The strain along [0001] under uniaxial stress at which the volume per atom of ZnO (wurtzite) attains 11.877 Å³, to within 0.008 Å³, is to be determined. For this purpose, calculations are carried out with PET-OMAD-S using UPET. The settings open to calculation are restricted to -2, -1, 0, +1 and +2 %.

The starting point is 0 %, for which 11.811 Å³ is found. Because the current result is too low and stretching a crystal usually gives it more volume, the search proceeds to +1 %. The value found there is 11.845 Å³. From a straight line through the two most recent results, the target is expected at about +1.9 %. At +2 %, the closest setting available, 11.881 Å³ is obtained. The tolerance is thereby met, and no further runs are needed.